At what biaxial strain in the (0001) plane is the mean nearest-neighbour distance of Zn2SiSnO6 (R3) equal to 1.8871 Å, within 0.0010 Å? We answer with PET-OMAD-S runs in UPET. The available settings are limited to 0, +0.8, +1.6 and +2.4 %.

The first run, at 0 %, gives 1.8737 Å. So far the result is too low, and stretching a crystal usually moves its atoms apart. This points to +0.8 %, which gives 1.8800 Å. By a straight line through the last two runs, the target lies at about +1.70 %. Running +1.6 %, the closest available, yields 1.8864 Å. This matches 1.8871 Å within the tolerance, which ends the search.